### A target maximum atomic spin moment among sheets that contain iron

Among 8 sheets that contain iron, the aim is one with a maximum atomic spin moment of 4.17 μB, give or take 0.06 μB. The maximum atomic spin moment is calculated with PBE in CP2K 2026.2 for one candidate after another. Earlier calculations already give the mean nearest-neighbour distance of each candidate, as the table shows.

| candidate | mean nearest-neighbour distance (Å) |
|---|---|
| Fe2PCl | 2.350 |
| AlFeCl2O2 | 2.079 |
| Fe2SbCl | 2.524 |
| Fe2BiCl | 2.560 |
| InFeCl2O2 | 2.223 |
| Fe2AsCl | 2.456 |
| ScFeCl2O2 | 2.189 |
| ScFeCl6 | 2.418 |

Among sheets that contain iron, a larger mean nearest-neighbour distance has mostly gone together with a smaller maximum atomic spin moment in earlier results, and that pattern guides the search.

The first candidate is Fe2BiCl, and its maximum atomic spin moment comes out as 2.80 μB.

To bring the value up, a crystal with a smaller mean nearest-neighbour distance is chosen: InFeCl2O2, at 2.223 Å. It gives 4.15 μB.

This is the crystal the search was looking for, found after two runs.